**Determination of the biaxial strain in the (100) plane that sets the strain normal to the plane of WMoSeS3 (Cm)**

Target: a strain normal to the plane of 1.6 % for WMoSeS3 (Cm), within 0.2 %. Variable: biaxial strain in the (100) plane. Method: PBE+D3(BJ) in VASP. For this search, runs are limited to -3, -1.5, +1.5 and +3 %.

A first calculation at +1.5 % gives -0.8 %. -1.5 % is chosen next because the value so far is too low and a crystal that is stretched in a plane usually gets thinner across it. It gives 0.8 %. A straight line through the last two runs reaches the target at about -3.0 %. The nearest available setting is -3 %, which gives 1.6 %. The run at -3 % gives 1.6 %, which meets the target of 1.6 %. The search is complete after three runs.